Finding a crystal with a given elastic constant C44 among crystals of two elements

Here is our question. Which of 12 crystals of two elements has an elastic constant C44 of 18.67 GPa, within 3.00 GPa? We calculate the elastic constant C44 for one candidate at a time, using r2SCAN+SOC in the unnamed code.

The next table shows one known value per candidate. It is the volume per atom, taken from earlier calculations.

| candidate | volume per atom (Å³) |
|---|---|
| SnSe (rock salt) | 27.2 |
| Al2Mo (P6/mmm) | 15.0 |
| SiO2 (P4_12_12) | 14.3 |
| LuIn3 (Cu3Au type) | 23.7 |
| InP (rock salt) | 20.7 |
| TiRu (CsCl type) | 14.4 |
| TiPd3 (Cu3Au type) | 14.8 |
| NaBi (P4/mmm) | 28.7 |
| HfMo2 (cubic Laves) | 17.9 |
| ZrZn2 (cubic Laves) | 16.5 |
| GeO2 (P4_12_12) | 14.7 |
| LaPd3 (Cu3Au type) | 18.5 |

The volume per atom is a good guide here. For crystals of two elements, earlier results show that a larger volume per atom mostly means a lower elastic constant C44. We choose candidates with this in mind. First we calculate HfMo2. The result is 79.85 GPa. The result is above what we want. We turn to NaBi, which has a larger volume per atom of 28.7 Å³. Its calculation gives 10.47 GPa. A linear estimate from the last two results places the target near a volume per atom of 27.4 Å³. The closest remaining candidate is SnSe, at 27.2 Å³, giving 19.81 GPa. Here we have found the crystal we were looking for. No more candidates need checking.